Question: what biaxial strain in the (0001) plane gives Mg6Cd2Se3S5 (P3m1) a band gap of 1.479 eV, within 0.006 eV? Runs at several settings with PBE+D3(BJ) in GPAW 26.7.0 answer it. All structures used here come from an earlier relaxation with PBEsol. The available settings are -1.5, 0, +1.5 and +3 %. Runs at other values are not possible.

The first run, at -1.5 %, gives 1.362 eV. Next run: +1.5 %, which gives 1.463 eV. It was chosen because the first run used a setting at one end of the range and gave too low a value, so all remaining candidates lie on one side. The change went the right way, so we go on to +3 %. The result is 1.482 eV. With this, the target 1.479 eV is met within the tolerance. The search is complete. For exactly 1.479 eV, interpolation between the runs suggests a setting of about +2.76 %.